What pressure puts the change in volume per atom of CaMg2Sb2 (P-3m1) at -10.80 %? Within 0.40 % is good enough. We try settings one by one with PBEsol in Quantum ESPRESSO 7.5. The choices are 2, 4, 6 and 8 GPa. Those are the only settings we can run.

First run: 2 GPa. Result: -4.22 %.

The first run used the extreme setting. Its value came out too high. That leaves one direction. We try 4 GPa and get -7.69 %.

A linear estimate from the last two runs says about 5.8 GPa. Closest available is 6 GPa. It gives -10.63 %.

That is within the tolerance. We stop here.